# Finding the pressure that gives In2SeS (Pmn2_1) a chosen band gap

Calculations with LDA in PySCF 2.15.1 are used to find the pressure at which In2SeS (Pmn2_1) has a band gap of 0.14 eV. A deviation of up to 0.05 eV is accepted. Before these calculations, the structures had been relaxed with PBE. Only 0, 2, 4 and 6 GPa are possible as settings for the runs.

The search starts at 6 GPa. The result is 0.00 eV.

An end setting was tried first, and the value it gave lies below the target. The remaining candidates are therefore all on one side. 4 GPa is next and yields 0.15 eV.

This is within the tolerance. The search is complete.